Our goal here is a maximum zone-centre phonon frequency without LO shift of 1035.83 cm⁻¹ for ScGaSiGeO7 (P1), within 0.50 cm⁻¹. We vary the biaxial strain in the (001) plane and calculate each setting with PBEsol in the unnamed plane-wave code. The runs are limited to -3, -2, -1 and 0 %, and nothing in between.

We start at 0 % and get 1045.35 cm⁻¹. Starting at an end of the range, we get a value that is too high. That leaves one direction to search in. -2 % comes next and gives 1041.96 cm⁻¹.

Good direction, too short a step. We go further, to -3 %, and get 1036.00 cm⁻¹. This one lands close enough to 1035.83 cm⁻¹, inside the tolerance, and the search ends.